The aim here is to find the pressure at which Na2O (antifluorite) has a Poisson's ratio of 0.260, within 0.004. The Poisson's ratio was calculated with PET-OMAD-S in UPET. Runs could be performed only at 0, 2.5, 5 and 7.5 GPa.

Starting at 2.5 GPa, we obtain 0.268.

Because the value is too high and one run gives no direction, we made a second run at 5 GPa. This yields 0.278.

The linear estimate based on the last two runs is about 0.5 GPa. At 0 GPa, the nearest setting available, the result is 0.247.

Settings 0 GPa and 2.5 GPa are adjacent, and their results enclose the target of 0.260. Neither is close enough, however. The best available choice is 2.5 GPa, which gives 0.268. Drawing a straight line between the two results, one would expect the target near 1.5 GPa.

Each run mentioned in the text appears in the table below, arranged in the order of calculation.

```
pressure (GPa)  Poisson's ratio
2.5                       0.268
5                         0.278
0                         0.247
```